# Matching a wanted formation energy within a set of crystals of space group Imm2 that contain sulfur

Which of 12 crystals of space group Imm2 that contain sulfur has a formation energy of -0.82 eV/atom, within 0.04 eV/atom? The formation energy is calculated for one candidate at a time with MACE-MPA-0+D3(BJ) in MACE 0.3.16. For all candidates, the mean atomic mass is available in advance, as follows.

```
candidate   mean atomic mass (u)
Zn4CdTe4S                  91.64
Be4CdTe4S                  69.09
Al2SeS2                    39.41
Mg4CdTe4S                  75.21
Li2Bi2SO3                  63.99
Mg2ZnCd2S5                 49.91
In2SeS2                    74.55
Na2Bi2SO3                  68.00
WMo3S8                     60.68
Ag2Bi2SO3                  89.22
W2TeS3                     98.58
LaSc3S6                    46.61
```

For crystals of space group Imm2 that contain sulfur, previous results indicate that the formation energy is mostly higher where the mean atomic mass is higher. The choice of candidates is guided accordingly.

The first candidate is WMo3S8, with a formation energy of -0.98 eV/atom. The last value being too low, Na2Bi2SO3 follows, with a higher mean atomic mass of 68.00 u. It returns -1.31 eV/atom. Against expectation, Na2Bi2SO3 gives a value further from the target. Mean atomic mass evidently does not decide the outcome alone, and the search proceeds. Since the value falls short of the target, the next candidate has a higher mean atomic mass. This is Ag2Bi2SO3 (89.22 u), which yields -0.72 eV/atom. The value lies above the target. Moving to a lower mean atomic mass, the next choice is Mg4CdTe4S (mean atomic mass: 75.21 u), with the result -0.81 eV/atom. With this result inside the tolerance, the crystal is identified and the search stops.